Matching a wanted band gap within crystals of space group P3m1

Goal: find, among 10 crystals of space group P3m1, one with a band gap of 0.79 eV (±0.03 eV). Each candidate is calculated in turn with PBEsol+D3(BJ) in SIESTA. Geometries come from an earlier relaxation with PBE+D3(BJ).

Each candidate's mean atomic mass is known in advance:

```
candidate,mean atomic mass (u)
Ga2Tl2TeSe3,114.09
Ga4TeSe3,80.43
Sn2SeS3,68.76
Ga3InTeSe3,86.06
Ga4Se3S,68.48
Ga4Te2SeS,80.64
CuI,95.22
GaIn3Se4,91.26
In4Te2SeS,103.19
Al4Te2SeS,59.27
```

Among crystals of space group P3m1, those with a higher mean atomic mass have mostly had a smaller band gap in earlier results. That guides which candidate to try.

Ga4Se3S goes first and gives a band gap of 0.85 eV. Since the value is too high, the next candidate is Sn2SeS3, whose mean atomic mass is higher (68.76 u). Result: 0.79 eV. It matches 0.79 eV, which ends the search after two runs.